**Which of the point defects in crystals that contain selenium has the wanted maximum gap near the Fermi level?**

Our goal is a maximum gap near the Fermi level of 0.830 eV, within 0.060 eV, among 15 point defects in crystals that contain selenium. We compute the maximum gap near the Fermi level of one candidate after another with PBEsol in GPAW.

We already know the change in volume per atom of each candidate from previous calculations. The values are as follows.

```
candidate    crystal structure                                                              defect  change in volume (%)
ZnCd3Se4                  P3m1                                          In-doped, cell of 32 atoms                 1.162
Zn5HgSe3S3                P3m1                                                            6.67% Al                 1.272
Cd2SeS                     R3m  Bi-doped, −3% biaxial strain in the (0001) plane, cell of 28 atoms                 2.501
Zn3SeS2                   P3m1                                           P-doped, cell of 24 atoms                 0.012
BeSe               zinc blende                                          Cl-doped, cell of 54 atoms                -0.285
Mn2SeS                    R-3m                                          Cl-doped, cell of 28 atoms                -0.839
ZnSe                    P6_3mc                                          Li-doped, cell of 36 atoms                -0.101
Na3AsSe3                   R3c                                          Sn-doped, cell of 28 atoms                 0.091
AlGaAg2Se4                 I-4                                          Sn-doped, cell of 32 atoms                 2.461
Rb2TeSe4                  C2/m                                                              25% Nb                 3.493
Sr3CaSe4                 Pm-3m                                          Ag-doped, cell of 32 atoms                -1.911
BaGa4Se7                    Pc                                           S-doped, cell of 24 atoms                -1.141
Cd4SeS3                   P3m1                                          Al-doped, cell of 32 atoms                -0.320
Zn3CdTe2Se2               Cmm2                                          Sb-doped, cell of 32 atoms                 0.555
MgSc2Se4              I4_1/amd                                          Cl-doped, cell of 28 atoms                -0.601
```

The choice follows a trend seen in earlier results for point defects in crystals that contain selenium. Those with a larger change in volume per atom mostly have a smaller maximum gap near the Fermi level.

The first candidate is In-doped ZnCd3Se4. It gives 0.431 eV. Too low. A smaller change in volume per atom should help, so we try Sn-doped Na3AsSe3 (0.091 %) and get 1.216 eV. We fit a straight line to the last two results and read off a change in volume per atom of about 0.618 %. Next is Sb-doped Zn3CdTe2Se2, whose change in volume per atom of 0.555 % is closest. It gives 0.984 eV. The three runs do not produce a match. We expect the wanted crystal to have a change in volume per atom between 0.555 % and 1.162 %, based on the results so far and the guiding rule, yet no untried candidate falls between these values. The closest result remains 0.984 eV, for Sb-doped Zn3CdTe2Se2.